Looking for the biaxial strain in the (001) plane that gives Ca2FeCuO4 (P4/mmm) a maximum atomic spin moment of 3.029 μB (within 0.020 μB). Using PBEsol in VASP 6.6.1. We can compute at 0, +1.2, +2.4 and +3.6 % and at no other settings.

Started at +2.4 %. Result: 2.961 μB. Too low. Probe at 0 % to find the direction. It gives 2.568 μB.

Wrong way. Tried the other side, at +3.6 %: 3.041 μB. That is within the tolerance. We stop here.